The biaxial strain in the (100) plane at which Bi2Sb4Te7Se2 (Cm) reaches the strain normal to the plane I was after

Using PBE+D3(BJ) in the unnamed plane-wave code, I looked for the biaxial strain in the (100) plane at which the strain normal to the plane of Bi2Sb4Te7Se2 (Cm) equals −0.66 % to within 0.20 %. I could only run the calculations at -3, -1.5, +1.5 and +3 %, so the answer has to come from those settings.

At −3 %, the result is 1.84 %. So far the value was too high. It is well established that a crystal that is stretched in a plane usually gets thinner across it, so the next setting to try was +1.5 %, and it gave −0.68 %. This falls within the tolerance, and I stopped there. Interpolated between the runs, the point of exactly −0.66 % comes at about +1.46 %.